## A search of crystals that contain scandium for a given elastic constant C33

Out of 10 crystals that contain scandium we seek one whose elastic constant C33 is 94.7 GPa to within 10.0 GPa, computing the elastic constant C33 for one candidate at a time with PET-OMAD-S in UPET. The following values of mean nearest-neighbour distance come from earlier calculations on the candidates.

\begin{tabular}{lrr}
\hline
candidate & structure & mean nearest-neighbour distance (Å) \\
\hline
NaSc2AgTe4 & P4/mmm & 2.916 \\
YSc6N7 & R-3m & 2.255 \\
ScAlP2 & R-3m & 2.550 \\
Sc3InN4 & I4/mmm & 2.226 \\
YSc3Al3N7 & R3m & 2.157 \\
NaSc2CuTe4 & P4/mmm & 2.886 \\
Y3Sc2InN6 & P3m1 & 2.334 \\
Sc2PC2 & I4/mmm & 1.924 \\
Sc2AlGa & P4/mmm & 2.881 \\
ScInN2 & P-3m1 & 2.271 \\
\hline
\end{tabular}

Among crystals that contain scandium, a larger mean nearest-neighbour distance has mostly gone together with a lower elastic constant C33 in earlier results. The search uses this as a guide. The first candidate is Sc3InN4, with an elastic constant C33 of 351.8 GPa. Because the last result exceeds the target, Sc2AlGa is taken next for its larger mean nearest-neighbour distance of 2.881 Å. Its result is 96.1 GPa. This value satisfies the tolerance, and the search among the crystals stops with this one.